Question: which of 12 crystals that contain tantalum has a Debye temperature of 291.8 K, within 10.0 K? We calculate the Debye temperature with SevenNet-0 in SevenNet, one candidate at a time. The table lists the known mean atomic mass of each candidate.

```
candidate           mean atomic mass (u)
Ta2NbVN4 (Amm2)                     70.2
ZrTaMo (Cmmm)                      122.7
Ta7In (Im-3m)                      172.7
TaMoC2 (P-3m1)                      75.2
TiTa3Cr2C6 (P3)                     63.9
Ta3Cr2WC6 (P3)                      75.2
TaNbC (R3m)                         95.3
Ta2CO (P-6m2)                       97.5
Ta2VCo6Ni3 (R3m)                    78.5
LiTaSe2 (P6_3/mmc)                  86.5
TaNbN2 (P-62m)                      75.5
TaNbO4 (P2_1/c)                     56.3
```

Earlier results for crystals that contain tantalum show that those with a higher mean atomic mass mostly have a lower Debye temperature. That guides the choice here.

Starting with TaNbO4, we get a Debye temperature of 429.1 K.

The result is above the target, so we move to a higher mean atomic mass. TaNbC has 95.3 u and gives 338.7 K.

A linear estimate puts the required mean atomic mass at about 115.5 u. Among the remaining crystals ZrTaMo, at 122.7 u, is nearest. Its result is 161.0 K.

On a straight line through the last two points, the target needs a mean atomic mass of roughly 102.5 u. Nearest among those left: Ta2CO, at 97.5 u. It gives 288.9 K.

That fits, so the search stops with this crystal after four runs.